Calculations with PBE in VASP 6.6.1 seek the thickness of a film with (10-10) faces at which the minimum direct gap of CdS (wurtzite) equals 2.00 eV, within 0.03 eV. All structures were first relaxed with PBEsol. The values were then calculated on these structures. The possible settings are 3.6, 7.2, 10.7 and 14.3 Å. Values between them were not calculated.

The first run, at 14.3 Å, gives 1.44 eV. A result that is too low at an extreme setting leaves settings on one side only. The search therefore continued with 10.7 Å. This run gave 1.53 eV. The last run came closer without reaching the target. The search continues to 3.6 Å. This yields 2.02 eV. The value is within the tolerance of the target, so the search stopped.